At what strain along [0001] under uniaxial stress does CoIr (R-3m) have a density of 16.83 g/cm³, within 0.03 g/cm³? PBEsol runs in VASP 6.6.1 are used to find out. At -2.4, -1.2, 0, +1.2 and +2.4 % a run is possible, and at no other setting.

Run one: −1.2 %, giving 16.88 g/cm³. Current value: too high. It is known that stretching a crystal usually lowers its density. Accordingly, 0 % comes next and gives 16.75 g/cm³. The search ends without a match. Between the neighbouring settings −1.2 % and 0 % the target of 16.83 g/cm³ is crossed, yet both results miss the tolerance. −1.2 % comes closest, at 16.88 g/cm³. Linear interpolation puts the target near −0.7 %.